Using SevenNet with SevenNet-l3i5, we search for the pressure at which ZrHf4O10 (C2/m) reaches a lattice parameter c of 8.732 Å, within 0.010 Å. Calculations are available only at the following settings: 0, 2.5, 5 and 10 GPa.

The search begins at 0 GPa, where the result is 8.819 Å. The value so far is too high. Since pressure usually shortens the lattice parameters, the next setting should lie on the side this indicates, so we try 2.5 GPa. It gives 8.789 Å. From a straight line through the two most recent results, the target lies at about 7.2 GPa. So the next run is at 5 GPa, the nearest available setting. It gives 8.761 Å. A straight line through the last two runs reaches the target at about 7.6 GPa. The nearest available setting is 10 GPa, which gives 8.709 Å. The results for 5 GPa and 10 GPa enclose the target of 8.732 Å. These two settings are neighbours, so there is nothing in between to try, and neither result lies within the tolerance. The closest result is the one for 10 GPa, namely 8.709 Å. On a straight line between the two, the target corresponds to roughly 7.8 GPa.